The task here is to find, among 8 films that contain cadmium, a crystal whose ionisation energy is 5.6 eV within 0.1 eV. Each candidate is calculated in turn with PBEsol in the unnamed code. The following table gives the band gap for each candidate. All values come from earlier calculations.

```
candidate	crystal structure	film	band gap (eV)
Be2CdHgS4(11-20)	P3m1	9.3 Å	1.59
SrZnCdAs2(11-20)	P3m1	4.3 Å	1.08
CdPbSeS(11-20)	R3m	6.3 Å	1.61
CdPb4Te5(110)	I4/m	7.1 Å	0.90
Zn2CdSe3(10-10)	P6_3mc	3.5 Å	1.92
CaCdGeP2(11-20)	P6_3mc	4.0 Å	0.55
CdSbS2Br(010)	C2/m	5.9 Å	0.99
MgCdS2(11-20)	P3m1	12.2 Å	2.28
```

The search is guided by a trend seen in earlier results for films that contain cadmium, namely that those with a larger band gap mostly also have a higher ionisation energy.

We begin with CdPb4Te5(110), whose ionisation energy comes out at 4.4 eV.

Since the value is too low, we choose CdPbSeS(11-20), which has a larger band gap of 1.61 eV. The calculation yields 5.4 eV.

We are below the target, so a crystal with a larger band gap comes next. For Zn2CdSe3(10-10), with 1.92 eV, the value is 5.6 eV.

This is close enough to the target of 5.6 eV, so this is the crystal we set out to find.